The goal is a Fermi velocity of 3.141 ×10⁵ m/s for MgSiAsP (R3m), with a tolerance of 0.060 ×10⁵ m/s. We vary the biaxial strain in the (0001) plane and calculate each case with AM05 in Quantum ESPRESSO. Before these calculations, each structure had been relaxed with PBEsol. The available settings are limited to -3, -1.5, 0, +1.5 and +3 %. Other settings cannot be computed.

Our first run is at −1.5 %. It yields 3.732 ×10⁵ m/s. That is too high. One run does not show which way to go, so a second run follows at +1.5 %. It gives 3.135 ×10⁵ m/s. We are now within the tolerance, and the search is complete.